The question is which of 9 crystals of three elements has an effective electron mass of 0.38 mₑ. A tolerance of 0.03 mₑ is allowed. Each candidate is calculated one at a time with LDA in Quantum ESPRESSO 7.5. The band gap of every candidate is known from earlier calculations. It is shown below.

| candidate | structure | band gap (eV) |
|---|---|---|
| CaClF | P4/nmm | 5.329 |
| CaMg3O8 | R-3 | 3.228 |
| HfSiC2 | P6_3mc | 0.970 |
| Sc3Ga2N5 | C2/m | 1.024 |
| CsBiF6 | R-3 | 2.988 |
| Sr2ClF3 | Pn-3m | 5.704 |
| ScInO3 | R3c | 2.958 |
| SiSn3O8 | Immm | 1.673 |
| Zn5TeS4 | I-4m2 | 1.023 |

The choice rests on earlier results for crystals of three elements. There, a larger band gap mostly comes with a larger effective electron mass.

1. The search begins with Zn5TeS4. It gives 0.15 mₑ.
2. The result lies below the target. So we move to a larger band gap. SiSn3O8, with 1.673 eV, gives 0.24 mₑ.
3. The last two results define a straight line. It reaches the target at a band gap of roughly 2.684 eV. The nearest candidate left is ScInO3, at 2.958 eV, which gives 0.40 mₑ.

This crystal fits. The search is complete after three runs.